Finding a crystal with a given effective electron mass among crystals with the zinc-blende structure

The question was which of 14 crystals with the zinc-blende structure has an effective electron mass of 0.12 mₑ, within 0.01 mₑ. The effective electron mass was calculated with PBE in ABINIT 10.8.3, for one candidate at a time.

From earlier calculations, the following values of minimum direct gap are available for the candidates:

| candidate | minimum direct gap (eV) |
|---|---|
| ZnS | 2.02 |
| CdTe | 0.58 |
| ZnSe | 1.15 |
| AlP | 3.07 |
| CuI | 1.06 |
| BeSe | 4.23 |
| InP | 0.42 |
| BSb | 2.52 |
| BeTe | 3.64 |
| CuBr | 0.40 |
| CuCl | 0.51 |
| MgTe | 2.33 |
| BP | 3.39 |
| SiC | 4.54 |

In the search, use was made of earlier results for crystals with the zinc-blende structure, which show that a larger effective electron mass is mostly found together with a larger minimum direct gap.

For SiC, the first candidate, the effective electron mass came out as 0.29 mₑ.

The result exceeded the target, and BSb, whose minimum direct gap was 2.52 eV, was chosen for its smaller minimum direct gap. It gave 0.33 mₑ.

The rule of thumb did not hold for BSb: its result lies further from the target. So more than the minimum direct gap counts, and further candidates were calculated. To bring the result down, CuBr was taken next, as its minimum direct gap of 0.40 eV is smaller. It gave 0.12 mₑ.

This crystal is therefore the one that was looked for, and the search was ended there.